Using MACE-MPA-0+D3(BJ) in MACE 0.3.16, the bulk modulus is calculated for candidates from 11 crystals that contain germanium in turn until one lies within 8.00 GPa of 160.89 GPa.

The formation energy of each candidate is known from earlier calculations and is listed below.

```json
[
  {"candidate": "GeTeO4", "structure": "Cmmm", "formation energy (eV/atom)": -1.3797},
  {"candidate": "Si2GeSnO8", "structure": "Cmm2", "formation energy (eV/atom)": -2.3281},
  {"candidate": "Ti4Ni4Si3Ge", "structure": "P-43m", "formation energy (eV/atom)": -0.7239},
  {"candidate": "HfGeO4", "structure": "P2_12_12", "formation energy (eV/atom)": -2.7517},
  {"candidate": "ZrSi2GeO8", "structure": "P2/m", "formation energy (eV/atom)": -2.7045},
  {"candidate": "Mg2TiGeO6", "structure": "R3", "formation energy (eV/atom)": -2.7582},
  {"candidate": "Ge2SnS5O", "structure": "P1", "formation energy (eV/atom)": -0.5495},
  {"candidate": "GeO2", "structure": "P3_121", "formation energy (eV/atom)": -1.8267},
  {"candidate": "Si2GeSnO8", "structure": "Pmmm", "formation energy (eV/atom)": -2.2483},
  {"candidate": "Zn2Cd2GeSnO8", "structure": "Pmm2", "formation energy (eV/atom)": -1.5770},
  {"candidate": "ScNbGe2O8", "structure": "I-4m2", "formation energy (eV/atom)": -2.4507}
]
```

The candidates are crystals that contain germanium. For such crystals that contain germanium, earlier results link a higher formation energy with a lower bulk modulus in most cases. The choice relies on this link.

1. The first candidate is ScNbGe2O8, with a bulk modulus of 200.90 GPa.
2. The result is too high, so the next candidate has a higher formation energy: Si2GeSnO8 (Pmmm), at -2.2483 eV/atom. It gives 235.24 GPa.
3. The rule of thumb fails for Si2GeSnO8 (Pmmm), whose result lies further from the target. The formation energy is thus not decisive on its own, and further candidates are calculated. To bring the value down, GeTeO4 is calculated next, with a higher formation energy of -1.3797 eV/atom. It yields 174.52 GPa.
4. Since the value is above the target, a crystal with a higher formation energy is chosen next. This is Ti4Ni4Si3Ge (-0.7239 eV/atom), which gives 157.27 GPa.

This crystal is the one that was looked for, and the search ends here.